The search covers 10 films with (110) faces, with the goal of an ionisation energy of 4.799 eV to within 0.100 eV. Candidates are calculated one by one with PBE+D3 as implemented in Quantum ESPRESSO 7.5. Structural relaxation was done separately, with PBE, before the properties were calculated.

Values of the band gap for the candidates are known from earlier calculations and are collected below.

| candidate | crystal structure | film | band gap (eV) |
|---|---|---|---|
| SiS2(110) | I-42d | 13.4 Å | 2.47 |
| InSb(110) | – | 9 Å, Sb at the surface | 0.72 |
| Cd2As2O7(110) | C2/m | 16.7 Å | 1.79 |
| AlCuS2(110) | I-42d | 3.8 Å | 2.59 |
| Sr3Ca6BiSb2P3(110) | – | 9 Å, Sb at the surface | 0.33 |
| SiC(110) | zinc blende | 15.5 Å, H-capped | 1.69 |
| BAs(110) | zinc blende | 15.3 Å | 0.32 |
| SrCa2BiP(110) | – | 9 Å, Bi at the surface | 0.18 |
| NaCl(110) | rock salt | 4.0 Å | 4.50 |
| InP(110) | zinc blende | 12.6 Å | 0.99 |

Earlier results for films with (110) faces show that those with a larger band gap mostly have a higher ionisation energy. This guides the choice of candidates.

Starting with SiS2(110), the search obtains an ionisation energy of 6.773 eV. The result lies above the target, so the search turns to BAs(110), whose band gap of 0.32 eV is smaller. Its calculated value is 5.082 eV. The value exceeds the target. The next choice is SrCa2BiP(110), which has a smaller band gap of 0.18 eV, and the calculation gives 3.574 eV. The interval from 0.18 eV to 0.32 eV is where, according to the results and the guiding rule, the band gap of the wanted crystal should lie. None of the candidates not yet computed falls inside it, and the search therefore ended without a result. Its closest approach was BAs(110), at 5.082 eV.